**A search among crystals of two elements for a given density**

Among 10 crystals of two elements, one with a density of 7.761 g/cm³, within 0.300 g/cm³, is sought. Calculations with MEAM in LAMMPS are run one candidate at a time.

The mean atomic mass is known for all candidates. It is listed below.

```
candidate            mean atomic mass (u)
Co5Pd3 (Pm)                            77
Ni4W (I4/m)                            84
TiPt3 (Cu3Au type)                    158
Al2Ni (C2/c)                           38
Li2Mg (cubic Laves)                    13
TiCo2 (P6_3/mmc)                       55
Ni3Pd (P2_1/m)                         71
Ni3Pt (R-3m)                           93
MnCo3 (R-3m)                           58
Fe5Co (Cmmm)                           56
```

Among crystals of two elements, a higher mean atomic mass mostly goes with a higher density. This follows from earlier results and guides the search.

The first candidate is Ni4W. Its density comes out at 11.928 g/cm³. This is too high, so the next candidate has a lower mean atomic mass: TiCo2, with 55 u. It gives 7.556 g/cm³. This matches the target of 7.761 g/cm³. The search stops with this crystal.